Among 11 crystals of space group Amm2, one is sought whose formation energy equals −1.751 eV/atom, to within 0.100 eV/atom. Candidates are calculated one after another with SevenNet-l3i5, using SevenNet. For each candidate the mean nearest-neighbour distance is known from prior calculations, as set out below.

```
candidate,mean nearest-neighbour distance (Å)
Cr3Fe3Ge2,2.4524
CaTi2PbSeO5,2.0488
ZrHf2SiO8,1.9233
CaCdS2O8,1.6329
ZrHf2Pb3O9,2.1189
ZrTiS3O,2.2561
MgZn3O4,1.9959
Ta7WCN5,2.1656
Ba3Ti2SnO9,2.1607
TiAl4W,2.6626
Hf2Co4SiGe3,2.3777
```

Among crystals of space group Amm2, previous calculations indicate that a larger mean nearest-neighbour distance generally accompanies a higher formation energy. The search is directed accordingly.

The first candidate is ZrTiS3O, and its formation energy comes out at −1.650 eV/atom. Because this value is above the target, the next calculation concerns Ta7WCN5, whose mean nearest-neighbour distance is smaller, at 2.1656 Å. It returns −0.758 eV/atom. For Ta7WCN5, the result moved away from the target in spite of the rule of thumb. Evidently the mean nearest-neighbour distance is not all that matters, and further candidates are considered. Since the value exceeds the target, the search turns to a crystal with a smaller mean nearest-neighbour distance, namely MgZn3O4 (1.9959 Å). The result is −1.731 eV/atom. Accordingly, this is the crystal sought, and no further candidates need to be examined.